Biaxial strain in the (001) plane as a route to a target strain normal to the plane in MgSiO3 (C2/c)

This search looks for the biaxial strain in the (001) plane at which the strain normal to the plane of MgSiO3 (C2/c) equals -1.0 %, to within 0.2 %. All runs are done with PW91 in VASP. The search is limited to the settings -3, -1.5, +1.5 and +3 %, since runs are possible there and nowhere else.

Starting at -1.5 %, the calculation gives 1.1 %.

So far the result is too high. It is known that a crystal that is stretched in a plane usually gets thinner across it. This points to +1.5 % as the next setting, which gives -0.9 %. This is within the tolerance, and the search ends after two runs.